**Ionisation energy target across films with (001) faces**

Goal: among 10 films with (001) faces, find one with an ionisation energy of 4.5 eV, within 0.1 eV. Ionisation energy is calculated one candidate at a time with PBE in VASP.

Earlier calculations supply mean nearest-neighbour distance for all candidates, listed below.

| candidate | crystal structure | film | mean nearest-neighbour distance (Å) |
|---|---|---|---|
| NaLuO2(001) | I4_1/amd | 5.0 Å | 2.19 |
| AgCl(001) | rock salt | 16.8 Å | 2.78 |
| VMnO4(001) | P2_1/c | 7.3 Å | 1.80 |
| TiO2(001) | Pnma | 9.1 Å | 1.86 |
| TlCl(001) | rock salt | 13.1 Å | 3.04 |
| SrO(001) | rock salt | 7.8 Å | 2.54 |
| MgSiO3(001) | Pnma | 7.2 Å | 1.82 |
| ZnSb(001) | Pbca | 12.3 Å | 2.64 |
| YN(001) | rock salt | 17.2 Å | 2.40 |
| NaMgAs(001) | P4/nmm | 21.6 Å | 2.83 |

The choice follows a trend seen before in films with (001) faces. A larger mean nearest-neighbour distance there mostly means a lower ionisation energy.

1. SrO(001) is run first and gives 3.6 eV.
2. This lies below the target. A crystal with a smaller mean nearest-neighbour distance is tried next: NaLuO2(001), at 2.19 Å. The result is 4.6 eV.

This crystal meets the target within tolerance. The search stops here.